The objective is to find, among 11 crystals that contain rhenium, a crystal whose density of states near the Fermi level is 0.282 states/eV per atom within 0.020 states/eV per atom. Each candidate is calculated separately with vdW-DF-cx in SIESTA.

For all candidates, the mean atomic mass is available in advance, as given in the following table.

```
candidate   structure  mean atomic mass (u)
PtReTe2Se2         Pm                 132.4
ReMoTe4         P-6m2                 132.1
ReWO6          P4/mmm                  58.3
Na2ReMoO6         R-3                  42.4
ReMoS4            R3m                  68.4
TaReWP3            Cm                 107.3
ReMoS4             Pm                  68.4
CoRe6Mo         P-6m2                 159.0
ReWTe4          P-6m2                 146.7
ReTe2        P6_3/mmc                 147.1
Re2SeS3            Cm                  91.3
```

For crystals that contain rhenium, earlier results indicate that the density of states near the Fermi level is mostly higher where the mean atomic mass is higher. This trend is used to select the next candidate.

A first calculation, for TaReWP3, gives 0.398 states/eV per atom. Since the result exceeds the target, the next candidate should have a lower mean atomic mass. This is Re2SeS3 (91.3 u), which gives 0.285 states/eV per atom. The search is therefore complete, with this crystal as the result after two runs.